# Setting the volume per atom of LaY3N4 (Cmmm) through the biaxial strain in the (001) plane

This section finds the biaxial strain in the (001) plane that gives LaY3N4 (Cmmm) a volume per atom of 15.095 Å³. The tolerance is 0.040 Å³. PET-OMAD-S calculations in UPET 0.3.1 are used. The choice of setting is limited to -2, -1, 0, +1 and +2 %.

First run: 0 %, giving 15.264 Å³. The last result is too high, and stretching a crystal usually gives it more volume. The next setting is -1 %. It yields 15.078 Å³.

This lies within the tolerance. The search stops here, after two runs. For exactly 15.095 Å³, interpolation between runs gives a setting of about -0.91 %.